The question was at which biaxial strain in the (001) plane the in-plane stress of LiI (rock salt) reaches -0.778 GPa, within 0.070 GPa. We answered it with PBEsol calculations in VASP 6.6.1. Only the settings -1.5, -0.75, +0.75 and +1.5 % were available for the runs.

We started at -0.75 %, which gave -0.380 GPa. Because more stretching needs more tensile stress and the last result was too high, the next setting followed directly: -1.5 %. Its run gave -0.803 GPa. This was within the tolerance, so the search ended after two runs. Exactly -0.778 GPa would lie at about -1.456 %, interpolated between the runs.